Target: a band gap of 5.68 eV ± 0.05 eV for Ba2ZrSnO6 (P4/mmm). The setting varied is pressure, and each run is a GLLB-SC calculation in GPAW. Structures were taken as relaxed with PBE prior to the calculations reported here. The available settings are limited to 0, 3, 6 and 12 GPa.

Starting at 0 GPa, the value obtained is 5.39 eV.

An undershoot at the very first run, which used the outermost setting, leaves a single direction open. Moving one step in that direction, to 3 GPa, gives 5.67 eV.

The value is accepted, being within the tolerance, and the search ends.